Biaxial strain in the (0001) plane required for a target volume per atom in ScInO3 (R-3)

This section determines the biaxial strain in the (0001) plane for which ScInO3 (R-3) has a volume per atom of 12.92 Å³, with a tolerance of 0.02 Å³. The calculations were done with VASP at the PBEsol level. Calculations are available only at the following settings: -1, -0.5, 0, +0.5 and +1 %.

At 0 %, the calculated value is 13.06 Å³. Given that the present value is too high and that stretching a crystal usually gives it more volume, the appropriate next setting is -1 %. It gives 12.91 Å³. This is within the tolerance, and the search ends.